### Screening crystals of two elements by band gap

The task is to find, among 13 crystals of two elements, one with a band gap of 3.875 eV within 0.100 eV. Candidates are calculated one after another using PBEsol0 in VASP. The geometries come from an earlier relaxation with LDA. We already know the mean atomic mass of all the candidates. The values are listed below.

```
candidate            mean atomic mass (u)
MgTe (wurtzite)                        76
GaAs (wurtzite)                        72
CdTe (wurtzite)                       120
PbTe (P6_3/mmc)                       167
K2O (antifluorite)                     31
InAs (wurtzite)                        95
ZnTe (wurtzite)                        96
AlAs (wurtzite)                        51
SiS2 (I-42d)                           31
K2Te (antifluorite)                    69
RuAs2 (Pnnm)                           84
K2Se (antifluorite)                    52
OsAs2 (Pnnm)                          113
```

For crystals of two elements, previous calculations suggest that as the mean atomic mass rises, the band gap tends to fall. We choose the next candidate on that basis.

The first candidate is CdTe, whose band gap comes out at 2.255 eV. The result is below the target, so we move to a crystal with a lower mean atomic mass. We choose K2Te (69 u), which gives 3.741 eV. Too low. A lower mean atomic mass should help, so K2Se is next, with a mean atomic mass of 52 u. It gives 3.830 eV. That matches the target of 3.875 eV within the tolerance, and the search is complete after three runs.